## Adjustment of share of Ge replaced by Sn to set the Young's modulus of SiGe (Pmma)

Calculations with PET-OMat-S in UPET were used to find the share of Ge replaced by Sn giving SiGe (Pmma) a Young's modulus of 127.5 GPa, within 3.0 GPa. Runs were possible only at the following settings: 0, 25, 50, 75 and 100 %.

The first run, at 25 %, gave 110.0 GPa. The result fell short of the target, but a single run gave no direction. A second run at 50 % gave 97.5 GPa.

The wrong way: a run on the other side, at 0 %, gave 126.2 GPa. This was close enough to 127.5 GPa, and the search was closed after three runs.